HSE06 calculations in the unnamed plane-wave code are run one candidate at a time to find which of 15 crystals that contain oxygen has a minimum direct gap of 5.20 eV, within 0.10 eV. Below, the known mean atomic mass is given for each candidate.

| candidate | structure | mean atomic mass (u) |
|---|---|---|
| Ba3MoO6 | C2/m | 60.39 |
| LuNbO4 | I4_1/a | 55.31 |
| SrPbO2 | P-3m1 | 81.70 |
| BaSrO2 | P-3m1 | 64.24 |
| NiPbO2 | Cmcm | 74.47 |
| TeO2 | P2_12_12_1 | 53.20 |
| Ba2TaGaO6 | Fm-3m | 62.13 |
| YTaO4 | Cmc2_1 | 55.64 |
| HfSnO4 | I4_1md | 60.20 |
| Sr2ZnWO6 | I4/m | 52.05 |
| ScNbO4 | P2/c | 33.64 |
| TiSnO4 | P2_12_12_1 | 38.43 |
| Ba2SnO4 | I4/mmm | 65.34 |
| Ba3Lu2O6 | I4/mmm | 77.99 |
| BiO2 | C2/c | 80.33 |

Guiding the choice here is a trend from earlier results for crystals that contain oxygen, in which a higher mean atomic mass mostly comes with a smaller minimum direct gap.

The first candidate is BiO2, with a minimum direct gap of 2.67 eV.

Too low. Next comes Sr2ZnWO6, whose mean atomic mass is lower at 52.05 u, and it gives 4.81 eV.

TiSnO4 follows, as its mean atomic mass of 38.43 u is lower and the last result was too low. The result is 4.42 eV.

The result for TiSnO4 moved away from the target, against the rule of thumb, so mean atomic mass is not all that counts. The search goes on. Since the result is too low, ScNbO4 is chosen for its lower mean atomic mass (33.64 u). It gives 5.23 eV.

This matches the target of 5.20 eV within the tolerance, and after four runs the crystal sought has been found.